**Finding a suitable electron affinity among films with (11-20) faces that contain nitrogen**

The task is to find which of 14 films with (11-20) faces that contain nitrogen has an electron affinity of 4.445 eV, within 0.090 eV. We shall calculate the electron affinity with LDA in CP2K, taking one candidate after another. Before we begin, it helps to look at the band gap of each candidate, known from earlier calculations.

```
candidate            crystal structure                    film  band gap (eV)
AlGaPN(11-20)                      R3m                   5.3 Å           0.62
GaInSbN(11-20)                     R3m                   3.9 Å           1.48
Sc2Al5Ga3N10(11-20)                  –  8 Å, Sc at the surface           2.32
Zn7Al7P5S7N2(11-20)                  –  13 Å, N at the surface           1.64
Al2PN(11-20)                      P3m1                   5.2 Å           1.40
AlN(11-20)                    wurtzite                   9.3 Å           3.25
AlGaB2N4(11-20)                   P3m1                   7.2 Å           2.17
YSc2AlN4(11-20)                    R3m                   4.7 Å           1.16
Ca2IN(11-20)                      R-3m                   7.5 Å           1.37
MgSnN2(11-20)                      R3m                   3.4 Å           1.23
Al5Ga3In2N10(11-20)                  –  8 Å, In at the surface           1.42
GaAlN2(11-20)                     P3m1                   9.5 Å           2.42
B2PN(11-20)                        R3m                   5.8 Å           1.06
Al5Ga3B2N10(11-20)                   –   8 Å, B at the surface           2.16
```

A helpful pattern from earlier results on films with (11-20) faces that contain nitrogen is that a larger band gap usually comes with a smaller electron affinity. We follow it when choosing.

Our first calculation is for Al5Ga3B2N10(11-20), and it gives 3.289 eV. The result is below the target, so the next candidate should have a smaller band gap. We choose YSc2AlN4(11-20), with 1.16 eV, and get 2.683 eV. The result for YSc2AlN4(11-20) has moved away from the target, against the rule of thumb, so band gap is not all that counts. We carry on with the search. We are below the target, so we go to AlGaPN(11-20), whose band gap is smaller at 0.62 eV. This gives 4.780 eV. Since the value is too high, we look for a larger band gap. B2PN(11-20) has 1.06 eV, and its result is 4.456 eV. That falls within the tolerance, so the search among the crystals is complete.